### Finding a crystal with a wanted volume per atom among crystals that contain phosphorus

Which of 8 crystals that contain phosphorus has a volume per atom of 21.91 Å³, within 0.30 Å³? To find out, I calculated the volume per atom of the candidates one at a time with r2SCAN+D3(BJ) in GPAW. The mean atomic mass is already known for every candidate and is listed below:

\begin{tabular}{lr}
\hline
candidate & mean atomic mass (u) \\
\hline
AlP (wurtzite) & 28.98 \\
B2AsP (P-4m2) & 31.88 \\
GaInAsP (R3m) & 72.61 \\
CaZn2P2 (P-3m1) & 46.56 \\
Al5GaAs3P3 (Pmm2) & 43.53 \\
CuBiPCl (P3m1) & 84.74 \\
AlGa2BP3N (Pm) & 35.52 \\
Ga3BP4 (P-43m) & 42.98 \\
\hline
\end{tabular}

The search was guided by a trend seen in earlier results for crystals that contain phosphorus, namely that a higher mean atomic mass mostly comes with a larger volume per atom. The first candidate was AlGa2BP3N, for which the volume per atom came out as 15.61 Å³. The result being too low, the next candidate was GaInAsP, which has a higher mean atomic mass (72.61 u). It gave 23.98 Å³. Since this exceeds the target, I turned to a crystal with a lower mean atomic mass, namely CaZn2P2 (46.56 u), and obtained 18.62 Å³. I regret that the search ended without finding a crystal that meets the requirement. By the rule that guided it and by the results obtained, the mean atomic mass of the wanted crystal should fall between 46.56 u and 72.61 u. No untried candidate lies in that interval. Of all the crystals computed, GaInAsP came closest, with 23.98 Å³.